### A target ionisation energy among films with (100) faces that contain germanium

The search covers 11 films with (100) faces that contain germanium. The target is an ionisation energy of 5.26 eV with a tolerance of 0.20 eV, and each candidate is calculated singly with HSE06@PBE in GPAW 26.7.0. The crystal structures were relaxed beforehand with r2SCAN.

Previous calculations have determined the band gap of all candidates. The table gives these results.

```
candidate        crystal structure              film  band gap (eV)
Si3Ge(100)                  Pmn2_1   7.8 Å, H-capped            2.4
Li2GePbS4(100)               I-42m             6.5 Å            2.8
GeO2(100)                   rutile             6.6 Å            4.1
LaTaSiGeO8(100)              I-4m2            10.4 Å            4.4
HfGeO4(100)                   Cmmm             9.7 Å            2.4
Si2Ge(100)                    Imm2   7.8 Å, H-capped            1.9
GeSiC2(100)                  P-4m2   4.7 Å, H-capped            3.7
SiGe4(100)                    C2/m   5.7 Å, H-capped            2.5
ZrSiGe2O8(100)                Cmmm             9.3 Å            2.7
SiGeO4(100)                   Cmmm            15.2 Å            4.8
SiGe2(100)                    C2/m  17.8 Å, H-capped            1.3
```

Earlier results for films with (100) faces that contain germanium show that a larger band gap mostly goes with a higher ionisation energy. This trend guides the choice of candidates. The search starts with SiGe2(100), which gives 4.62 eV. The result is below the target. Moving to a larger band gap leads to Si2Ge(100), whose band gap is 1.9 eV. The calculation gives 4.99 eV. The target lies above this value. The next crystal should have a larger band gap, and Si3Ge(100), at 2.4 eV, is chosen. Its result is 5.19 eV. With this result the sought crystal is found. The search is complete.